## Matching a chosen mean nearest-neighbour distance within a set of crystals that contain phosphorus

Goal of this workflow: among 10 crystals that contain phosphorus, find one whose mean nearest-neighbour distance is within 0.01 Å of 2.42 Å. The candidates are calculated one at a time in MACE at the MACE-MPA-0 level.

For every candidate the mean atomic mass is known in advance, as shown here.

\begin{tabular}{lrr}
\hline
candidate & structure & mean atomic mass (u) \\
\hline
GaIn4Sb4P & Cm & 105 \\
Y4PClO4 & P2/m & 49 \\
Mg3Cu3P4 & P-43m & 39 \\
CdHgPCl & Pmm2 & 95 \\
Ga4InSb4P & I-4 & 91 \\
Zr2Ru2AsP & P-6 & 82 \\
TiPtSiP & P4/nmm & 76 \\
Al5As3P2 & I-4m2 & 42 \\
FeMoAsP & P3m1 & 64 \\
WMoSbAsP2 & Pm & 90 \\
\hline
\end{tabular}

For crystals that contain phosphorus, earlier calculations suggest that mean atomic mass and mean nearest-neighbour distance tend to rise together. The choice of the next candidate follows this trend. For CdHgPCl, the first candidate, we get 2.53 Å. That is too high, so we move to a crystal with a lower mean atomic mass: TiPtSiP, at 76 u. It gives 2.59 Å. With TiPtSiP, the result moved away from the target. The mean atomic mass is a useful guide here, but not a complete one. We need to come down, so we try Mg3Cu3P4, whose mean atomic mass of 39 u is lower. The calculation gives 2.43 Å. The result lies within the tolerance, which makes this crystal the answer.